## Crystals with the antifluorite structure screened for a given density

Sought is a crystal among 13 crystals with the antifluorite structure whose density is 4.016 g/cm³ (within 0.400 g/cm³). Candidates are calculated one after the other with r2SCAN, using the unnamed code. The candidates are listed with their known mean atomic mass.

| candidate | mean atomic mass (u) |
|---|---|
| Pd2Si | 80 |
| In2Sn | 116 |
| Cd2Pt | 140 |
| Ag2S | 83 |
| Mg2C | 20 |
| Ir2Sb | 169 |
| Cd2Si | 84 |
| In2Au | 142 |
| Cu2O | 48 |
| Ag2Sn | 111 |
| Hg2C | 138 |
| Al2Pt | 83 |
| V2Ni | 54 |

Previous calculations on crystals with the antifluorite structure mostly show a higher density for those with a higher mean atomic mass. The search was guided accordingly.

For Ir2Sb, the first candidate, a density of 15.411 g/cm³ is calculated. Too high a value is found, so the search moves to a lower mean atomic mass. For Mg2C, with 20 u, 2.526 g/cm³ is obtained. Fitting a straight line to the last two results gives a mean atomic mass of about 37 u. So Cu2O is next, at 48 u. Its result is 7.199 g/cm³. Search outcome: no match. According to the guiding rule and the values computed so far, the wanted crystal should have a mean atomic mass in the range 20 u to 48 u. No candidate left untested falls within this range. The closest value, 2.526 g/cm³, was given by Mg2C.